Which of 14 crystals of three elements has a maximum zone-centre phonon frequency without LO shift of 180 cm⁻¹, within 30 cm⁻¹? We calculate the maximum zone-centre phonon frequency without LO shift with PBE in CP2K 2026.2, one candidate after another.

Earlier calculations give the mean nearest-neighbour distance of each candidate, as the following table lists.

| candidate | mean nearest-neighbour distance (Å) |
|---|---|
| NiCuSn2 (P-6m2) | 2.6172 |
| ScTaO4 (I-4m2) | 1.9913 |
| ReMoO6 (P4mm) | 1.8287 |
| Ca2IN (R-3m) | 2.7115 |
| CaCd2As2 (P-3m1) | 2.8176 |
| LiZn2Ir (Heusler) | 2.6204 |
| AuRhPb4 (I422) | 3.0353 |
| ScBN2 (P4/mmm) | 2.1078 |
| Si3GeO8 (C2/m) | 1.7879 |
| CaZrO3 (cubic perovskite) | 2.2391 |
| Ge2SnPb (R3m) | 2.7277 |
| B2SbAs (P-4m2) | 2.1644 |
| YAlO3 (R3m) | 1.9435 |
| NbAlFe2 (Heusler) | 2.5647 |

The choice follows a trend from earlier results for crystals of three elements: where the mean nearest-neighbour distance is larger, the maximum zone-centre phonon frequency without LO shift is mostly lower.

Our first calculation, for LiZn2Ir, gives a maximum zone-centre phonon frequency without LO shift of 361 cm⁻¹. We continue with CaCd2As2, whose mean nearest-neighbour distance is larger at 2.8176 Å, because the last result is too high. This yields 180 cm⁻¹. The value lies within the tolerance, so this is the crystal in question and no further candidates need checking.